For MoSi2 (I4/mmm), I searched for the pressure that gives a change in volume per atom of -4.82 % within 0.20 %, using calculations with r2SCAN in the unnamed plane-wave code. The settings available to me were 3, 6, 9 and 12 GPa, and no others.

I started at 3 GPa and got -1.33 %. Since I had started at one end of the range and the result was too high, I could only move in one direction. I chose 9 GPa next, and it gave -3.74 %. The straight line through the two most recent points meets the target at about 11.7 GPa, so I chose 12 GPa as the nearest possible setting. This gave -4.83 %. The result is within the tolerance, which ended the search after three runs.

All of the runs from this section are summarised below in the order they were made.

| pressure (GPa) | change in volume (%) |
|---|---|
| 3 | -1.33 |
| 9 | -3.74 |
| 12 | -4.83 |